## A crystal with the wanted band gap among crystals that contain gallium

Among 9 crystals that contain gallium, I look for one with a band gap of 3.5 eV, within 0.1 eV, calculating one candidate at a time with r2SCAN in GPAW. Before these calculations, PBE serves to relax the crystal structures. Each candidate's mean atomic mass, already known beforehand, is in the table below.

```
candidate     structure  mean atomic mass (u)
AlGa4Sb2As2P         Cm                 73.02
Ga2Fe            P4/mmm                 65.10
GaAl3N4              Cm                 25.84
AlGaO3             R-3c                 28.94
AlGa2N3           P-3m1                 34.74
AlGaIn2O6         P-6m2                 42.23
GaInO3              R32                 46.51
GaInCu2S4           I-4                 54.98
Ga8Sb3As3P2        P3m1                 75.61
```

For crystals that contain gallium, earlier results show the band gap mostly falling as the mean atomic mass rises. I use this to pick the next candidate. First comes GaInO3. Its band gap is 2.0 eV. The value is too low. Next is AlGaO3, with a lower mean atomic mass of 28.94 u, and it gives 3.5 eV. That is within the tolerance, so this is the crystal the search was for.